### A target transverse speed of sound among crystals that contain bismuth

The task is to find which of 9 crystals that contain bismuth has a transverse speed of sound of 1.6 km/s, give or take 0.1 km/s. Each candidate is calculated in turn with MACE-MPA-0, using MACE 0.3.16. To guide the choice, the table below gives the mean atomic mass of each candidate, which is known in advance.

| candidate | mean atomic mass (u) |
|---|---|
| LiTi2BiO6 (P4/mmm) | 41 |
| TaNbBi2O8 (P2) | 68 |
| K2BiSbO6 (R3) | 50 |
| NiSiBi2O6 (R3) | 60 |
| LaPb2Bi (P4/mmm) | 191 |
| Sc2TiBiO6 (R3) | 44 |
| ScGa2BiO6 (R3) | 49 |
| RuBiO3 (R3m) | 72 |
| Bi2TeO6 (R-3) | 71 |

For crystals that contain bismuth, earlier results suggest a useful rule: where the mean atomic mass is higher, the transverse speed of sound is mostly lower. This helps decide which candidate to try.

The calculation for LiTi2BiO6, the first candidate, gives 3.6 km/s.

The last result lies above the target, which calls for a higher mean atomic mass. The candidate LaPb2Bi, at 191 u, yields 1.2 km/s.

Too low, so we move to a lower mean atomic mass. The choice is RuBiO3, whose mean atomic mass is 72 u, and its result is 2.2 km/s.

No crystal turns up at the end of this search. What the calculations have shown, combined with the rule used to pick candidates, is that the right mean atomic mass should fall between 72 u and 191 u. None of the candidates still untested has a value in that interval. Among the three runs carried out, LaPb2Bi came nearest, at 1.2 km/s.